This record asks which of 11 crystals that contain cobalt has a volume per atom of 12.43 Å³, to within 0.10 Å³. The volume per atom is calculated for one candidate at a time with EAM in LAMMPS 22 Jul 2025.

Known values of mean atomic mass for all candidates:

| candidate | mean atomic mass (u) |
|---|---|
| Fe4Co5Ni (P4/mmm) | 57.67 |
| Al5CoNi4 (P4/mmm) | 42.86 |
| Ta2Co3Mo3 (Amm2) | 103.32 |
| CoPd8 (I4/mmm) | 101.14 |
| FeCoNiPt (P2/m) | 92.14 |
| Co4NiPt2 (C2/m) | 97.80 |
| FeCo2Ni (R3m) | 58.10 |
| Co2CuPt (Pmmm) | 94.12 |
| AlFeCo2 (Heusler) | 50.17 |
| CoNiPd2 (Cm) | 82.62 |
| Co6NiPt (P4/mmm) | 75.92 |

The choice was guided by earlier results for crystals that contain cobalt: where the mean atomic mass is higher, the volume per atom is mostly larger as well.

The first candidate is FeCo2Ni, with a volume per atom of 11.17 Å³.

With the result too low, the next choice is CoNiPd2, which has a higher mean atomic mass (82.62 u). The calculation gives 13.14 Å³.

On a linear estimate the target corresponds to a mean atomic mass of about 73.78 u. Among those left, Co6NiPt lies closest with 75.92 u. Its result is 11.45 Å³.

The search ended without a match. On the results gathered and the rule that guided the search, the wanted crystal should have a mean atomic mass between 75.92 u and 82.62 u, but none of the untried candidates falls in that range. The closest result was that of CoNiPd2, at 13.14 Å³.